At which biaxial strain in the (100) plane does the volume per atom of HfWO5 (Pm) come to 14.24 Å³, within 0.03 Å³? We answer this with PBE calculations in VASP 6.6.1. Runs are available at 0, +1, +2 and +3 % and at no other setting.

The search begins at 0 %, which gives 14.05 Å³.

With the value too low, the study turns to the side that the physics favours, because stretching a crystal usually gives it more volume. It runs +1 % and obtains 14.24 Å³. This is within the tolerance, so the search ends.